### How the pressure is chosen to give GaAl3N4 (Pm-3m) a wanted band gap

For GaAl3N4 (Pm-3m), a band gap of 1.99 eV is wanted, with a tolerance of 0.02 eV. The pressure is changed from run to run, and the band gap is calculated each time with PBE in FLEUR MaX-R8.1. A different method, PBEsol, had been used to relax the crystal structures before these calculations were made. For this question, the settings at which runs can be carried out are 0, 4, 8 and 16 GPa, and no others.

At 0 GPa, the first run gives 1.87 eV. The search was started at an extreme setting, and the result came out too low. Only one direction is left open. With 8 GPa, the next run yields 2.10 eV.

A straight line through the last two runs reaches the target at about 4.2 GPa. The nearest setting available is 4 GPa, where 1.99 eV is obtained. The target is therefore met within the tolerance, and the search ends here after three runs.